For ZrHf2Ti2N5 (Imm2), we searched for the biaxial strain in the (001) plane at which the volume per atom equals 10.98 Å³ to within 0.02 Å³, using PBEsol as implemented in VASP 6.6.1. Only the settings 0, +1, +2 and +3 % are accessible in these calculations.

A first run at 0 % gives 10.69 Å³.

At this point the value is too low. It is known that stretching a crystal usually gives it more volume. Following this, we chose +1 %, which gives 10.83 Å³.

The linear estimate based on the last two runs is about +2.1 %. At +2 %, the nearest setting available, the result is 10.97 Å³.

This is within the tolerance, so the search is complete.